**Finding the pressure at which Si2C (P3m1) reaches a target mean nearest-neighbour distance**

We look for the pressure that brings the mean nearest-neighbour distance of Si2C (P3m1) to 1.962 Å (tolerance 0.001 Å), using PBEsol in GPAW. Runs are possible only at 0, 2, 4 and 6 GPa.

At 0 GPa, the first result is 1.985 Å. Because pressure usually brings the atoms closer together, a value that is too high calls for a step toward 4 GPa. That run yields 1.970 Å. The linear estimate from the last two runs is about 6.1 GPa. We run at 6 GPa, the closest available setting, and get 1.962 Å. That is within the tolerance. The search ends after three runs.

The following table gives every run, in the order it was made.

<table>
<tr><th>pressure (GPa)</th><th>mean nearest-neighbour distance (Å)</th></tr>
<tr><td>0</td><td>1.985</td></tr>
<tr><td>4</td><td>1.970</td></tr>
<tr><td>6</td><td>1.962</td></tr>
</table>